Determination of the strain along [001] under uniaxial stress that sets the transverse strain of SnO2 (rutile)

This section determines the strain along [001] under uniaxial stress for which SnO2 (rutile) has a transverse strain of 0.4 %, with a tolerance of 0.1 %. The calculations were done with LAMMPS 22 Jul 2025 at the rigid-ion Morse level. Runs are limited to -3, -1.5, +1.5 and +3 %.

The search starts at +1.5 %, with a result of -0.4 %. The last value is too low. Because a crystal that is stretched in one direction usually shrinks across it, the search moves to -1.5 %. The result there is 0.4 %. This is within the tolerance, and the search ends.